We searched among 11 sheets that contain selenium for one with an electron affinity of 5.154 eV, within 0.040 eV, calculating the electron affinity with LDA in GPAW 26.7.0 for one candidate at a time. The crystal structures used in these calculations had been relaxed beforehand with r2SCAN+D3(BJ). Earlier calculations provide the band gap for each candidate, and these values are collected in the following table.

```
candidate                   form  band gap (eV)
PtSnSe2S2               2 layers           1.04
ZrHf2Se4S2          single layer           0.66
Bi2TeSe2    parallel, Se over Te           0.67
Hf3Se5S                 2 layers           0.54
Sb4Te5Se            single layer           0.58
ZrSeS                   2 layers           0.59
BiSbSe3                 2 layers           0.34
ZrHf2Se6            single layer           0.41
WMoSe4              single layer           1.48
GeSn2Se6                2 layers           0.25
PtSeS                   4 layers           0.28
```

Since earlier results for sheets that contain selenium show that a smaller electron affinity is mostly found where the band gap is larger, the search was directed accordingly. The search started with ZrHf2Se6, whose electron affinity comes out as 5.319 eV. This is above the target, so we turned to a crystal with a larger band gap, namely Hf3Se5S (0.54 eV), which gives 5.308 eV. As the value lies above the target, the search continued with ZrHf2Se4S2, which has a larger band gap of 0.66 eV and gives 5.306 eV. The value exceeds the target, and we therefore selected Bi2TeSe2, whose band gap of 0.67 eV is larger. Its calculation gives 5.138 eV. This crystal is therefore the one sought, and the search ended after four runs.